**Finding the share of Si replaced by Hf at which SiO2 (rutile) reaches a target density**

To answer at which share of Si replaced by Hf the density of SiO2 (rutile) reaches 8.43 g/cm³ within 0.30 g/cm³, runs with PET-OMAD-S in UPET are carried out. Within this work, runs are possible at 0, 25, 50, 75 and 100 % and at no other settings.

With 25 % as the first setting, the result is 5.98 g/cm³. One run does not reveal in which direction a higher value lies, so a second run is made at 50 %. The result is 7.40 g/cm³. Linear estimation from the last two runs gives about 68 %. Of the available settings, 75 % lies nearest, and it yields 8.56 g/cm³. With this value inside the tolerance, the search is complete after three runs.